The ionisation energy is to be 5.03 eV, within 0.08 eV, for one of 11 films with (11-20) faces. Candidates are calculated singly with HSE06, using VASP. Before these calculations, the structures were relaxed with PBEsol.

For reference, earlier calculations provide the band gap of every candidate:

\begin{tabular}{lrrr}
\hline
candidate & crystal structure & film & band gap (eV) \\
\hline
HgS(11-20) & wurtzite & 8.3 Å & 1.805 \\
Zn2CdTe2Se(11-20) & P3m1 & 6.4 Å & 2.498 \\
HgCdSe2(11-20) & P3m1 & 8.7 Å & 1.934 \\
In2SbAs(11-20) & R3m & 6.7 Å & 0.751 \\
Ag6TeO6(11-20) & R-3 & 10.3 Å & 1.374 \\
MgGeN2(11-20) & P3m1 & 4.8 Å & 1.990 \\
YScAlN3(11-20) & P3m1 & 4.8 Å & 1.457 \\
Y2Al5In3N10(11-20) & – & 8 Å, Y at the surface & 2.410 \\
B2PN(11-20) & R3m & 8.7 Å & 1.095 \\
GaIn2N3(11-20) & P3m1 & 6.8 Å & 1.649 \\
LiAgCl2(11-20) & R3m & 6.0 Å & 4.364 \\
\hline
\end{tabular}

In earlier results for films with (11-20) faces, the band gap and ionisation energy mostly rise together, a larger band gap going with a higher ionisation energy. This shapes the choice. First, Zn2CdTe2Se(11-20): 5.91 eV. The value is too high. Moving to a smaller band gap, GaIn2N3(11-20) (1.649 eV) gives 5.99 eV. The result for GaIn2N3(11-20) moved away from the target, against the rule of thumb, so the band gap is not all that counts. The search continues. Since the value exceeds the target, we choose a smaller band gap: B2PN(11-20) (1.095 eV), which gives 5.25 eV. A linear estimate from the last two results gives a band gap of roughly 0.930 eV. The closest remaining candidate is In2SbAs(11-20), at 0.751 eV, which gives 5.08 eV. That is close enough to the target, so this crystal is the answer.